For ZrH2 (I4/mmm) we ask which pressure gives a Debye temperature of 374.29 K within 5.00 K. The answer comes from a series of PET-OMAD-S calculations carried out in UPET 0.3.1. The available settings are 0, 5, 10 and 15 GPa, and no others can be used for a run.

We begin with 0 GPa, which gives 322.63 K.

With the first run at one end of the range giving too low a value, the search can only continue toward the other end. The next step is 5 GPa, which yields 372.49 K.

This is close enough to 374.29 K, so the search is complete after two runs.